Identifying, among crystals that contain aluminium, a crystal with a specified estimated Vickers hardness

Which of 9 crystals that contain aluminium has an estimated Vickers hardness of 5.04 GPa, to within 0.10 GPa? To answer this, the estimated Vickers hardness is calculated with r2SCAN in VASP 6.6.1 for one candidate at a time. The table below lists the volume per atom of each candidate, taken from earlier calculations.

| candidate | structure | volume per atom (Å³) |
|---|---|---|
| GaAl3As4 | Pm | 22.847 |
| GaAl3N4 | P-43m | 10.655 |
| InAlSb2 | P-4m2 | 32.218 |
| AlP | wurtzite | 20.494 |
| Al2SbAs | P-4m2 | 26.075 |
| Al2GaSb3 | I-4m2 | 29.347 |
| AlGa2Sb3 | C222_1 | 29.100 |
| Al4GaSb2As3 | I-4m2 | 25.279 |
| Al4SbAs3 | P-43m | 24.440 |

Earlier results for crystals that contain aluminium show that those with a larger volume per atom mostly have a lower estimated Vickers hardness, and this guides the choice of candidates.

The first calculation, for Al4GaSb2As3, gives an estimated Vickers hardness of 6.01 GPa.

The result lies above the target. A candidate with a larger volume per atom is therefore selected, namely Al2SbAs, at 26.075 Å³, and its calculation yields 5.72 GPa.

Being too high, this value points to a crystal with a larger volume per atom. AlGa2Sb3, with 29.100 Å³, is calculated next and gives 5.09 GPa.

With this value, the crystal meets the target of 5.04 GPa and the search is complete after three runs.